To find the pressure at which Mg2IBr3 (P3m1) has a lattice parameter c of 12.255 Å (within 0.040 Å), I ran a series of r2SCAN+rVV10 calculations with VASP. Keep in mind that the available settings are limited to 0, 1, 2 and 3 GPa.

The first run, at 1 GPa, gives 12.456 Å. Because pressure usually shortens the lattice parameters, a result that is too high points toward 2 GPa. Running that setting gives 12.246 Å. This is close enough to the target of 12.255 Å, and the search ends after two runs.